A search was made for the biaxial strain in the (0001) plane at which the in-plane stress of CaZnO2 (P3m1) equals 5.3 GPa to within 0.6 GPa, using PBEsol as implemented in VASP 6.6.1. Only the settings -2, -1, +1 and +2 % can be examined, as the runs are restricted to these values.

Starting at -2 %, the calculation gives -6.0 GPa. Because more stretching needs more tensile stress, a result that is too low points to the side of the range where +1 % lies, and the run at that setting gave 2.7 GPa.

From the last two runs, a linear estimate puts the target at roughly +1.9 %. The closest setting that can be used is +2 %, where the value is 5.2 GPa. This lies within the tolerance, and the search ended there.